We seek, among 12 crystals that contain magnesium, a crystal whose Young's modulus is 39 GPa to within 4 GPa. Each candidate is calculated in turn using PET-OMat-S in UPET 0.3.1.

The volume per atom of each candidate is known from earlier calculations and is listed below.

| candidate | volume per atom (Å³) |
|---|---|
| MgCo4S6 (R-3) | 14.129 |
| Li2MgBi (P4/mmm) | 21.220 |
| Mg10ZnPb (P-62m) | 22.604 |
| MgCd3SeS3 (R3m) | 26.253 |
| MgMn6Ge3Sn3 (P-6m2) | 16.126 |
| Y2MgAu2Sn (P3m1) | 23.908 |
| Ba2Mg3Hf2Co2 (P2/m) | 25.098 |
| MgCdSnS3 (P3m1) | 21.299 |
| Mg3ZnCd2Te6 (Cm) | 34.230 |
| Ca2MgCdI2N2 (Cmm2) | 26.704 |
| Mg6SbAsP2 (C2/m) | 23.936 |
| Mg5Hg3Se4S4 (R3m) | 26.399 |

The choice is guided by a trend seen in earlier results for crystals that contain magnesium: a larger volume per atom mostly comes with a lower Young's modulus.

We begin with Y2MgAu2Sn and obtain 59 GPa. The result exceeds the target. We therefore choose Ca2MgCdI2N2, whose volume per atom is larger (26.704 Å³), and obtain 30 GPa. A straight line through the last two results puts the target at a volume per atom of about 25.836 Å³. Of the remaining candidates, MgCd3SeS3 comes nearest (26.253 Å³). It gives 47 GPa. The value exceeds the target, so the choice moves to a larger volume per atom. Mg5Hg3Se4S4 (26.399 Å³) gives 42 GPa. The condition is satisfied, and the search is complete after four runs.